### Picking a crystal from crystals of space group P4_332 to match a set lattice parameter a

Question: which of these 13 crystals of space group P4_332 reaches a lattice parameter a of 6.5601 Å, within 0.0200 Å? I answer it by calculating candidates one by one with PBE in VASP. For every candidate the mean atomic mass is known beforehand:

\begin{tabular}{lr}
\hline
candidate & mean atomic mass (u) \\
\hline
Li2Fe3B & 32 \\
Fe2Ir3B & 117 \\
Cd2Co3C & 69 \\
LaSi2 & 65 \\
Al2Fe3B & 39 \\
Li2Ni3C & 34 \\
SrSi2 & 48 \\
Mg2Ni3B & 39 \\
Fe2Au3C & 119 \\
Cr2Pd3C & 73 \\
Li2Co3B & 34 \\
Li2Ni3Si & 36 \\
SrV2 & 63 \\
\hline
\end{tabular}

In earlier results for crystals of space group P4_332, the lattice parameter a is mostly larger when the mean atomic mass is higher. This tells me which candidate to try. My first choice is SrV2, which gives 6.5877 Å. To bring the value down I need a lower mean atomic mass, so I calculate SrSi2 (48 u) and find 6.5641 Å. With this I have found the crystal for the target of 6.5601 Å after two runs.